## Share of Ge replaced by Sn required for a target in-plane Young's modulus of GeC (single layer)

At which share of Ge replaced by Sn does the in-plane Young's modulus of GeC (single layer) reach 75.86 N/m, within 0.30 N/m? Calculations with SevenNet-0 in SevenNet answer this. Settings other than 0, 25, 50, 75 and 100 % are not available.

At 75 %, the first result is 76.48 N/m. Since the result is too high and the direction is not yet known, a second run at 50 % follows, giving 80.78 N/m.

The change went the wrong way. At 100 %, on the other side, the result is 75.84 N/m. This meets the target within the tolerance, and no further runs are needed.